Which thickness of a film with (001) faces gives Na4ZnCdS4 (I222) the wanted minimum direct gap

The task for Na4ZnCdS4 (I222) is to find the thickness of a film with (001) faces that brings its minimum direct gap to 3.137 eV, within 0.007 eV, using HSE06@PBE calculations in GPAW 26.7.0. The geometries used here come from an earlier relaxation with r2SCAN. Only 5.4, 10.9, 16.3 and 21.8 Å are available as settings for the runs.

Starting point 16.3 Å yields 3.119 eV. That is too low, and one run does not show which way to move, so a second run goes at 5.4 Å. It gives 3.230 eV. With the target between the results at 5.4 Å and 16.3 Å, a point in between, 10.9 Å, comes next, yielding 3.141 eV. Close enough to 3.137 eV. Done after three runs.